**The volume per atom of KLaTi2O6 (Amm2) as a function of the biaxial strain in the (001) plane**

Our aim is a volume per atom of 12.146 Å³ for KLaTi2O6 (Amm2), within 0.030 Å³, by choosing the biaxial strain in the (001) plane. We find the right setting through PBEsol+U calculations done with VASP. Calculations can be run only at the settings -2, -1, 0, +1 and +2 %.

The first run, at 0 %, gives 11.984 Å³. The result is too low. Physics helps with the next choice here: stretching a crystal usually gives it more volume. Following this, we move to +2 %, which gives 12.303 Å³.

A straight line through the last two runs reaches the target at about +1.0 %. The nearest setting available is +1 %, which gives 12.142 Å³. This is within the tolerance, so the search ends here.